Screening crystals that contain zinc for a specified volume per atom

Among 11 crystals that contain zinc, a volume per atom of 21.62 Å³ (tolerance 0.50 Å³) is sought. Each candidate is calculated in turn with SevenNet-l3i5 using SevenNet. The following table gives the known mean atomic mass of every candidate.

```
candidate            mean atomic mass (u)
MgZnRh4O8 (F-43m)                   44.95
VZn2AsO7 (C2/m)                     33.51
Zn4Te2SeS (P4/mmm)                  78.47
CaZn2Sb2 (P-3m1)                    82.87
MgZn3O4 (Pm-3m)                     35.56
Zn2Ga2O5 (P6_3/mmc)                 38.91
Mg3ZnO4 (Cmmm)                      25.29
Zn2Sn2C3 (R3m)                      57.74
MgZnO2 (Pm)                         30.42
ZnIn2PbO6 (P-6m2)                   59.82
MgZn5O6 (Cm)                        37.27
```

Earlier results for crystals that contain zinc show that those with a higher mean atomic mass mostly have a larger volume per atom. This guides the choice.

The first candidate is VZn2AsO7, with a calculated volume per atom of 12.55 Å³.

Too low. The next choice is ZnIn2PbO6, whose mean atomic mass is higher at 59.82 u. It yields 13.63 Å³.

This is too low, so the next candidate has a higher mean atomic mass: CaZn2Sb2, with 82.87 u. It gives 26.23 Å³.

Joining the last two results by a straight line, the target corresponds to a mean atomic mass near 74.44 u. Next is Zn4Te2SeS, at 78.47 u, giving 21.35 Å³.

It matches the target of 21.62 Å³. Search complete after four runs.